Calculations with PET-OMat-S+D3(BJ) in UPET 0.3.1 were used to establish at which thickness of a film with (100) faces the surface energy of MgSiN2 (Pna2_1) comes to 2.341 J/m², with a tolerance of 0.003 J/m². Only the settings 5.3, 8, 10.6 and 13.3 Å can be used for the runs.

The search was started at 8 Å, where a value of 2.309 J/m² was obtained. As the result lies below the target and the trend is not yet known, a second point was calculated at 10.6 Å, with the result 2.334 J/m². Since the target was approached but not reached, the setting was taken further to 13.3 Å, where 2.341 J/m² was obtained. With this result inside the tolerance, the search was concluded after three runs.